We seek the biaxial strain in its plane that brings the minimum direct gap of ZrHf2S6 (single layer) to 1.407 eV. The tolerance is 0.010 eV. Calculations use PBE in Quantum ESPRESSO 7.5. All geometries had been optimized with PBEsol before this work. Calculations are available only at -0.75, 0, +0.75 and +1.5 %.

A first run at 0 % yields 1.260 eV.

This is too low. One run does not show which way to go. A second run at −0.75 % gives 1.180 eV.

A straight line through the last two points meets the target near +1.38 %. We take +1.5 %, the nearest setting, which gives 1.405 eV.

This is within the tolerance of the target, so the search stops.